For Ba2SrTi3O9 (Cm), the question is which biaxial strain in the (001) plane gives a minimum direct gap of 2.43 eV within 0.02 eV. Each run is a PBEsol calculation in GPAW 26.7.0. The entries for this crystal cover 0, +0.75, +1.5 and +2.25 % and no other settings.

A first calculation at 0 % yields 2.35 eV. A value below the target at the end of the range leaves only one direction open. The run with +1.5 % comes next and gives 2.57 eV. By linear estimate from the last two runs, the target lies near +0.55 %. The run at +0.75 %, the closest setting available, gives 2.43 eV. This is within the tolerance of the target, and the search ends after three runs.